### TiSi2C3 (I-4m2): dependence of the band gap on biaxial strain in the (001) plane

The aim is to find the biaxial strain in the (001) plane at which the band gap of TiSi2C3 (I-4m2) equals 1.77 eV to within 0.01 eV. Calculations were performed with GLLB-SC in GPAW. Prior to these calculations, the crystal structures were relaxed with PBEsol. The computed settings are restricted to -1, -0.5, 0, +0.5 and +1 %.

The first run, at −1 %, gives 1.66 eV. An end setting was used first and its value is too low. Only one side is left to search, and −0.5 % comes next, with 1.69 eV. From a straight line through the previous two runs, the target is expected at about +0.83 %. The next run was therefore made at +1 % and gives 1.77 eV. The deviation from the target of 1.77 eV is within the tolerance, and the search ends after three runs.